Using VASP 6.6.1 with PBE, we searched for the biaxial strain in the (001) plane that brought the in-plane stress of W5Mo2 (Fmmm) to 12.0 GPa, within a tolerance of 2.0 GPa. Only the settings -3, -1.5, +1.5 and +3 % were available for the calculations.

At +1.5 %, the initial run resulted in 7.2 GPa. It is known that more stretching needs more tensile stress. As the current value was too low, +3 % was tried next and yielded 13.2 GPa. With this value within the tolerance, the search ended. Exactly 12.0 GPa would be reached at about +2.70 %, as estimated by interpolation between the runs.